### Search of films with (100) faces by ionisation energy

Task: among 11 films with (100) faces, find one with an ionisation energy of 6.933 eV, within 0.100 eV. Each candidate is calculated in turn with HSE06@PBE in GPAW 26.7.0. All structures had been relaxed with r2SCAN first. That is a different method from the one used here. Each candidate has a known band gap from earlier calculations. See the table.

| candidate | crystal structure | film | band gap (eV) |
|---|---|---|---|
| BaH2(100) | Pnma | 9.9 Å | 3.8 |
| ZnCd2Se2S(100) | I-4m2 | 8.4 Å | 2.4 |
| AlInAsP(100) | Pmn2_1 | 4.1 Å | 2.6 |
| Mg2SeS(100) | Pmmn | 3.8 Å | 2.9 |
| Ga3Sb2P(100) | Imm2 | 8.3 Å | 1.4 |
| CdHgS2(100) | Pmn2_1 | 8.5 Å | 2.2 |
| MgCd2S3(100) | Pmn2_1 | 4.1 Å | 3.5 |
| LiC(100) | Immm | 9.1 Å | 4.7 |
| Li2SO4(100) | P2_1/c | 8.1 Å | 7.6 |
| Al2O3(100) | C2/m | 17.4 Å | 6.2 |
| SiGe2(100) | Imma | 7.9 Å, H-capped | 1.9 |

Earlier results for films with (100) faces help here. In these, the ionisation energy is mostly higher when the band gap is larger.

First candidate: Mg2SeS(100). Result: 6.052 eV. The result is below the target. We pick a crystal with a larger band gap. This is LiC(100), at 4.7 eV. It gives 6.892 eV. The result meets 6.933 eV. This is the crystal we sought, found after two runs.